The aim is to find the strain along [001] under uniaxial stress that brings the volume per atom of ZnTe (zinc blende) to 28.04 Å³, to within 0.01 Å³. Each run is a calculation with PBEsol in VASP. Calculations are available only at -1.2, 0, +1.2 and +2.4 %.

At 0 %, the first calculation gives 27.94 Å³. The value found up to this point is too low. Stretching a crystal usually gives it more volume, so the search moves to +2.4 %, where the result is 28.13 Å³. The last two runs, joined by a straight line, point to about +1.3 %. The nearest setting on offer is +1.2 %. It gives 28.03 Å³. The target is reached within the tolerance, and the search finishes here.